A minimum direct gap target and a screen of crystals of space group R-3m that contain nitrogen

Here the task is to pick, out of 8 crystals of space group R-3m that contain nitrogen, one whose minimum direct gap is 1.3 eV, within 0.1 eV. Each candidate is run separately with PBEsol in FLEUR MaX-R8.1. The crystal structures had been relaxed with HSE06 before these calculations.

Below is the mean atomic mass of each candidate, which is known in advance.

| candidate | mean atomic mass (u) |
|---|---|
| LiNbN2 | 32 |
| NbAgN2 | 57 |
| NbAuN2 | 79 |
| SrZrN2 | 52 |
| Li4BrN | 20 |
| Li4IN | 28 |
| NbCuN2 | 46 |
| Li4NF | 10 |

Going by earlier results for crystals of space group R-3m that contain nitrogen, those with a higher mean atomic mass mostly have a smaller minimum direct gap. This guides which one to try. The first candidate is SrZrN2, and its minimum direct gap comes out as 0.7 eV. That is too low, so a crystal with a lower mean atomic mass comes next: Li4IN, whose mean atomic mass is 28 u. It gives 1.9 eV. A straight line through the last two results puts the target at a mean atomic mass of about 40 u. Of those left, NbCuN2 comes nearest (46 u), and it gives 0.7 eV. The last two results, joined by a straight line, reach the target at a mean atomic mass of about 37 u. So next is LiNbN2, with 32 u, giving 1.3 eV. With that, the search is over, since this crystal meets the target within tolerance.